Matching a target shear modulus across crystals of four elements

The goal is a shear modulus of 32.6 GPa, within 1.0 GPa, among 10 crystals of four elements. We calculate candidates one by one with MACE-MPA-0 in MACE.

Previous calculations supply the volume per atom for all candidates. We list them here.

```json
[
  {"candidate": "Ga2AgAsSe2", "structure": "I-4m2", "volume per atom (Å³)": 25.26},
  {"candidate": "Zn2AlAgTe4", "structure": "I-42m", "volume per atom (Å³)": 30.72},
  {"candidate": "Al3In3As2N4", "structure": "P3m1", "volume per atom (Å³)": 17.20},
  {"candidate": "MgZnCdO3", "structure": "Imm2", "volume per atom (Å³)": 13.71},
  {"candidate": "Cu2AuPdSn2", "structure": "P4/nmm", "volume per atom (Å³)": 18.05},
  {"candidate": "TiAlAgTe4", "structure": "I-4", "volume per atom (Å³)": 33.97},
  {"candidate": "RbScSiO4", "structure": "P6_3", "volume per atom (Å³)": 18.18},
  {"candidate": "MgAlInO4", "structure": "R3m", "volume per atom (Å³)": 11.54},
  {"candidate": "Ga2AgAuO4", "structure": "P-6m2", "volume per atom (Å³)": 12.61},
  {"candidate": "YMg2NbO6", "structure": "Cc", "volume per atom (Å³)": 13.57}
]
```

Among crystals of four elements, a larger volume per atom mostly goes with a lower shear modulus, according to earlier results. This guides which candidate we try.

Our first calculation, for TiAlAgTe4, yields 7.0 GPa.

We need a higher result, so we take Ga2AgAsSe2, with a smaller volume per atom of 25.26 Å³. The calculation gives 17.7 GPa.

From the last two points, a straight line gave about 13.13 Å³ for the volume per atom at the target. YMg2NbO6, with 13.57 Å³, was nearest among those left and gave 32.9 GPa.

This is the crystal we look for, and no further candidates are needed.